Which biaxial strain in the (001) plane gives Ba2ZrSnO6 (P4/mmm) a minimum direct gap of 2.56 eV, within 0.01 eV, is the question here, and calculations with PBEsol in Quantum ESPRESSO 7.5 settle it. Only the settings -0.5, 0, +0.5 and +1 % enter the calculations, so the answer must come from among them.

A first run at +0.5 % returns 2.52 eV. The value lies below the target. One run alone does not reveal the direction, so we try 0 % next and obtain 2.56 eV. This meets the target of 2.56 eV within the tolerance, so no further runs are needed.